## Adjusting the strain along [001] under uniaxial stress until ScInN2 (P4/mmm) has the required minimum direct gap

The question is which strain along [001] under uniaxial stress gives ScInN2 (P4/mmm) a minimum direct gap of 1.716 eV, to within 0.007 eV. I answered it with G0W0@LDA calculations in ABINIT. Relaxation was done separately, with PBEsol. Runs are only available at -1.5, -0.75, 0, +0.75 and +1.5 %.

At 0 % the result is 1.748 eV. That is too high, and one run doesn't tell which way to go, so I tried -0.75 %: 1.782 eV.

A linear estimate from the last two runs points to about +0.71 %, so I ran the nearest setting, +0.75 %: 1.713 eV. This is within the tolerance, and the search is done.